We look for the biaxial strain in the (001) plane that gives CuPd (CsCl type) a volume per atom of 13.18 Å³, within 0.01 Å³. Each run is a PBEsol calculation in GPAW 26.7.0. The available settings are -2.4, -1.2, 0, +1.2 and +2.4 %. No other values can be used.

The search starts at 0 %, with a result of 13.08 Å³. The current value is too low. Because stretching a crystal usually gives it more volume, the next setting is +2.4 %. This run gives 13.20 Å³. The target lies between the results at 0 % and +2.4 %. So we try +1.2 %, which lies between them. The result is 13.14 Å³. The closest result is 13.20 Å³, from +2.4 %. It is still outside the tolerance. The target 13.18 Å³ lies between the results for the neighbours +1.2 % and +2.4 %. A straight line between these results crosses the target at about +2.0 %.